# Pressure as a control on the density of Cs2LiLaCl6 (Fm-3m)

Which pressure gives Cs2LiLaCl6 (Fm-3m) a density of 3.40 g/cm³, within 0.03 g/cm³, is the question here, and calculations with PET-OMat-S in UPET settle it. We restrict the runs to 0, 1, 2, 3 and 4 GPa, and no intermediate settings are computed.

The first run, at 0 GPa, gives 3.25 g/cm³. The value so far is too low. Since pressure raises the density, the search moves to 2 GPa, which gives 3.55 g/cm³. From the last two runs, a linear estimate gives about 1.0 GPa. The nearest setting we can use is 1 GPa, which yields 3.41 g/cm³. The value now falls within the tolerance, which ends the search after three runs.